The question is which of 15 crystals of two elements has a density of 5.6 g/cm³, within 0.4 g/cm³. I calculated the density with PBE in VASP 6.6.1, one candidate at a time. The table lists the mean atomic mass of each candidate, which was known beforehand:

| candidate | mean atomic mass (u) |
|---|---|
| Cd3O2 (I4/mmm) | 73.85 |
| KGe3 (I-4m2) | 64.25 |
| Cd4Se3 (P-43m) | 98.08 |
| PbF6 (Im-3m) | 45.88 |
| Si2Ge (Cmcm) | 42.93 |
| Mg3Te (P4/mmm) | 50.13 |
| As3F (I4/mmm) | 60.94 |
| MoSi2 (fluorite) | 50.71 |
| Ta5F2 (P-3m1) | 134.68 |
| BeH2 (R-3m) | 3.68 |
| WB2 (P6/mmm) | 68.49 |
| Cu2Ge (P6/mmm) | 66.57 |
| Ga3P2 (R-3c) | 54.22 |
| BiS (rock salt) | 120.52 |
| Ga6H (I-4) | 59.91 |

What helps here is that, in earlier results for crystals of two elements, a higher mean atomic mass has mostly come with a higher density. So the mean atomic mass can guide which one to check.

Starting with BeH2, the calculated density is 0.5 g/cm³. That's too low, so next is a crystal with a higher mean atomic mass: Ga3P2, at 54.22 u. It gives 4.4 g/cm³. Going by a straight line through the last two results, the target sits at roughly 69.77 u in mean atomic mass. Next is WB2 (68.49 u), the closest match left, at 12.8 g/cm³. A straight-line fit to the last two points suggests a mean atomic mass of about 56.26 u. That makes Ga6H (59.91 u) the best remaining pick, and it comes out at 5.9 g/cm³. This one meets the target of 5.6 g/cm³, so the search ends here after four runs.